Identifying a crystal with a required mean nearest-neighbour distance among crystals that contain gallium

We sought, among 12 crystals that contain gallium, a crystal with a mean nearest-neighbour distance of 2.3802 Å, within 0.0200 Å. The mean nearest-neighbour distance was calculated for one candidate at a time with r2SCAN in the unnamed code.

The mean atomic mass of each candidate is already known and is listed below.

| candidate | mean atomic mass (u) |
|---|---|
| Ga3InB2P6 (C2) | 44.3 |
| GaFe3 (Cu3Au type) | 59.3 |
| GaBAs2 (R3m) | 57.6 |
| GaAuSnS4 (I-4) | 73.4 |
| Ga2CuAgTe2SeS (P1) | 84.6 |
| Ti6AlGaC2 (P4/mmm) | 40.8 |
| AlGaIn2AsP3 (Cm) | 61.8 |
| GaBiTeO2 (I4mm) | 87.7 |
| Sc6Ga2O (Fm-3m) | 47.2 |
| AlGa2InP4 (Pm) | 50.6 |
| Lu2Ga8Cu (P4/mmm) | 88.3 |
| Al2GaB3N6 (P3m1) | 20.0 |

Previous results for crystals that contain gallium show a general tendency for the mean nearest-neighbour distance to be larger when the mean atomic mass is higher, and candidates were chosen with this in mind. The calculation for Ti6AlGaC2, the first candidate, gives 2.2488 Å. This is too low, so a crystal with a higher mean atomic mass was chosen next: AlGa2InP4, with a mean atomic mass of 50.6 u. It gives 2.3851 Å. This is the crystal sought, identified after two runs.